Which of 9 crystals that contain selenium has a band gap of 1.027 eV, within 0.070 eV? To find out, we calculate the band gap with r2SCAN+rVV10 in the unnamed code for one candidate after another. The table below gives the mean atomic mass of every candidate, which is known beforehand.

\begin{tabular}{lrr}
\hline
candidate & structure & mean atomic mass (u) \\
\hline
Sn2Te3Se & P3m1 & 117 \\
MgZnSeS & P3m1 & 50 \\
CdSnSe2 & P4mm & 97 \\
Sn3TeSeS & P3m1 & 99 \\
GeSe & Pnma & 76 \\
MgAl2Se4 & R-3m & 56 \\
Ga3InTeSe3 & P3m1 & 86 \\
ZrHf2Se6 & P-3m1 & 102 \\
TaNbPdSe6 & Cm & 95 \\
\hline
\end{tabular}

For crystals that contain selenium, earlier results suggest that a higher mean atomic mass usually comes with a smaller band gap, and the search follows this. The search begins with MgZnSeS, and the result is 2.311 eV. The value is too high, which points to a higher mean atomic mass. The next choice, Ga3InTeSe3 at 86 u, yields 0.850 eV. From a linear estimate based on the last two results, the target should lie at a mean atomic mass of roughly 82 u. We take GeSe, whose mean atomic mass of 76 u is nearest, and get 1.023 eV. That matches the target of 1.027 eV, so this crystal is the one sought.